This section determines the biaxial strain in the (001) plane for which AlIn4N5 (C2/m) attains an in-plane stress of 3.092 GPa, to within 0.700 GPa, using MACE-MPA-0+D3(BJ) calculations in MACE 0.3.16. The calculations are possible at the settings -2, -1, +1 and +2 % and at no others.

The first calculation, at -1 %, gives -3.865 GPa. So far the value is too low. Since more stretching needs more tensile stress, the next setting should lie on the side that corrects this, and +2 % was chosen. It gave 6.588 GPa. Drawing a straight line through the last two runs places the target near +1.0 %. The closest setting that can be used is +1 %, and there the result is 3.484 GPa. The value now agrees with the target of 3.092 GPa within the tolerance, and the search is complete after three runs.